It was to be determined at which strain along [0001] under uniaxial stress the mean nearest-neighbour distance of AlAgS2 (P3m1) comes to 2.436 Å within 0.001 Å. Calculations were performed with MACE at the MACE-MPA-0 level. Only the settings -0.75, 0, +0.75 and +1.5 % can be used for the runs.

The search was started at 0 %. The result was 2.429 Å. A value that is too low has been obtained up to this point. Since stretching a crystal usually moves its atoms apart, the setting +0.75 % is selected next, and the result is 2.432 Å. The last two results, joined by a straight line, place the target at about +1.75 %. At +1.5 %, the nearest setting available, 2.435 Å was obtained. This lies within the tolerance, and the search is ended.